A search of crystals of space group P-4m2 that contain phosphorus for a given density

Which of 9 crystals of space group P-4m2 that contain phosphorus has a density of 3.2 g/cm³, within 0.1 g/cm³? To find out, the density was calculated for one candidate after another with rev-vdW-DF2 in CP2K. The mean atomic mass was already available for all the candidates and is listed below.

| candidate | mean atomic mass (u) |
|---|---|
| GaInP2 | 61.62 |
| Al2Ga2As3P | 56.14 |
| GaAlP2 | 39.66 |
| Al2SbP | 51.67 |
| Li2Mg2AsP | 28.06 |
| Al2AsP | 39.96 |
| AlInP2 | 50.94 |
| Ga2AsP | 61.34 |
| In2AsP | 83.88 |

Among crystals of space group P-4m2 that contain phosphorus, previous results show that the density is mostly higher where the mean atomic mass is higher, so the choice was guided by the mean atomic mass.

The first candidate is Ga2AsP, and its density comes out as 4.6 g/cm³. The value is above the target, so the next candidate has a lower mean atomic mass. This is Li2Mg2AsP (28.06 u), which gives 2.5 g/cm³. A linear estimate based on the last two results suggests a mean atomic mass of about 39.15 u. Of the remaining crystals, GaAlP2 (39.66 u) lies nearest to this, and its result is 3.2 g/cm³. The result is within the tolerance of the target, which means this is the crystal being looked for. The search took three runs.